Finding the strain along [010] under uniaxial stress that gives FeTe2 (Pnnm) a chosen maximum zone-centre phonon frequency without LO shift

At which strain along [010] under uniaxial stress does the maximum zone-centre phonon frequency without LO shift of FeTe2 (Pnnm) reach 265.3 cm⁻¹, within 0.6 cm⁻¹? We answer this with PBE calculations in the unnamed code. Our calculations admit no settings other than -2, -1, 0, +1 and +2 %.

The search opens with a run at 0 %. It yields 261.7 cm⁻¹.

The value falls short of the target, and one point alone gives no direction. We therefore run at -1 % and find 265.2 cm⁻¹. With this value inside the tolerance, the search stops. It takes two runs in all.